### Search over biaxial strain in the (001) plane for a target mean nearest-neighbour distance in Si2Ge3Sn (I-4m2)

We look for the biaxial strain in the (001) plane that gives Si2Ge3Sn (I-4m2) a mean nearest-neighbour distance of 2.476 Å, to within 0.003 Å, using PET-OMAD-S in UPET 0.3.1. The only settings we can calculate are -3, -1.5, 0, +1.5 and +3 %.

First run at 0 %: 2.450 Å.

We know that stretching a crystal usually moves its atoms apart. With the value too low, the next setting is +3 %, and it returns 2.476 Å.

The result falls within the tolerance, and the search ends.